A wanted Debye temperature and where to find it among crystals that contain iridium

Using PET-OMat-S in UPET 0.3.1, we calculate the Debye temperature of 15 crystals that contain iridium one at a time until we find one that reaches 428.1 K within 7.0 K.

The following table summarises the volume per atom for all candidates, as obtained in earlier calculations.

| candidate | structure | volume per atom (Å³) |
|---|---|---|
| NiIrSi2 | Pmn2_1 | 13.542 |
| Al3CoNiIr | P4mm | 12.499 |
| CoIr2Sn3 | Cmmm | 19.362 |
| CoPt6IrSi8 | Cm | 14.756 |
| Al4RhIr3 | Im-3m | 13.650 |
| Co4CuIrWMo | Pm | 12.384 |
| Al3CoPtIr | P4mm | 13.389 |
| NiCu3Pt2Ir3 | P31m | 13.660 |
| IrBi3 | Im-3 | 29.609 |
| YIrC2 | Amm2 | 13.610 |
| Al4CuIr5 | P4/mmm | 13.617 |
| GaIrRe6 | P4/mmm | 14.929 |
| CoNi2IrSi4 | P2_1/m | 12.771 |
| PtIr7 | Fmm2 | 14.711 |
| Co2Cu3IrWMo | Pm | 12.895 |

Within crystals that contain iridium, earlier results show that a lower Debye temperature is mostly found together with a larger volume per atom, and we let this guide the choice.

We start with Al3CoNiIr, whose Debye temperature comes out as 469.7 K. This is too high, so a crystal with a larger volume per atom is chosen next: GaIrRe6, with a volume per atom of 14.929 Å³. It gives 257.0 K. By a linear estimate from the last two results, the target should lie at a volume per atom of about 12.974 Å³. The candidate left that comes nearest is Co2Cu3IrWMo, with 12.895 Å³, and its result is 328.1 K. To raise the result, a candidate with a smaller volume per atom is selected: CoNi2IrSi4 (12.771 Å³), giving 434.7 K. Since this is within the tolerance of the target, this crystal is the one we were looking for.